I sought, among 12 crystals that contain aluminium, a crystal with a density of 3.68 g/cm³ within 0.20 g/cm³. The density was computed with PBEsol in Quantum ESPRESSO, one candidate at a time.

The following table shows the mean atomic mass for each candidate, known in advance.

```
candidate   structure  mean atomic mass (u)
TiNbAlC          P3m1                 44.94
ZrAl             Cmcm                 59.10
La6AlSb        P4/mmm                122.78
AlIn5N6          P31m                 57.09
AlInAs2         F-43m                 72.91
TiAl            P-6m2                 37.42
NbAl2            Fddd                 48.96
VAl3           I4/mmm                 32.97
V3Al3As8          P-6                 59.51
La2ScAlS6      P4/mmm                 54.21
AlPd3      Cu3Au type                 86.56
TaMnAlNi        F-43m                 80.39
```

Among crystals that contain aluminium, a higher mean atomic mass has mostly gone together with a higher density in earlier results, and I let this guide my choice.

The search starts with AlInAs2. Its density is 4.76 g/cm³. This is too high, so I turned to a crystal with a lower mean atomic mass: V3Al3As8, whose mean atomic mass is 59.51 u. It gives 4.39 g/cm³. On a linear estimate, the target corresponds to a mean atomic mass of about 33.80 u. Among the candidates not yet tried, VAl3 is closest with 32.97 u. Its result is 3.81 g/cm³. With this, I have found the crystal sought. The search took three runs.